Adjusting strain along [010] under uniaxial stress to reach a target transverse strain for Al2O3 (C2/m)

Question: at which strain along [010] under uniaxial stress does the transverse strain of Al2O3 (C2/m) reach 0.18 %, within 0.04 %? Answered with LDA calculations in VASP. The available settings are -1.6, -0.8, +0.8 and +1.6 %, and no runs can be made at other values.

The first run, at +0.8 %, gives −0.18 %. The value so far is too low. Since a crystal that is stretched in one direction usually shrinks across it, the next setting is −0.8 %, which gives 0.19 %. That is near enough to 0.18 %, so the search ends after two runs.